The search covers 12 crystals that contain nitrogen, with the aim of finding a minimum direct gap of 1.183 eV (tolerance 0.100 eV). Candidates were calculated one after another with MGGAC in VASP. Prior to these calculations, the crystal structures were relaxed with HSE06. Each candidate is listed below with its mean atomic mass, which was available before the search.

| candidate | structure | mean atomic mass (u) |
|---|---|---|
| Sc2GaInN4 | P4mm | 41.31 |
| LaSc3InN5 | Imm2 | 45.86 |
| Cu3N | ReO3 type | 51.16 |
| SrN6 | Fddd | 24.52 |
| Al3Si5N9O | Pbcm | 20.19 |
| YSc2InN4 | P4mm | 43.71 |
| ScAlN2 | P4/mmm | 24.99 |
| YSc3InN5 | Imm2 | 40.86 |
| Si5SnN8 | Pm | 26.51 |
| Lu3Si5N9O | Pbcm | 44.86 |
| Sc3GaInN5 | Imm2 | 38.94 |
| Sc2AlInN4 | P4mm | 35.97 |

The choice of candidates relied on earlier results for crystals that contain nitrogen, in which the minimum direct gap is mostly smaller where the mean atomic mass is higher.

First, ScAlN2 was calculated. The result is 1.424 eV. Too high. Moving to a higher mean atomic mass, the next candidate is Si5SnN8 (26.51 u), which yields 4.197 eV. Si5SnN8 moved the result away from the target. The mean atomic mass thus does not fully govern the outcome, and the search was continued. To lower the result, a candidate with a higher mean atomic mass was selected: LaSc3InN5, with 45.86 u. It gives 0.702 eV. Linear estimate: a mean atomic mass of about 43.20 u. Nearest remaining candidate: YSc2InN4, with 43.71 u. Result: 1.033 eV. A straight line through the last two points reaches the target at a mean atomic mass of about 42.74 u. Among the candidates not yet calculated, Sc2GaInN4 (41.31 u) is closest and yields 1.204 eV. This crystal meets the criterion, and the search stops here.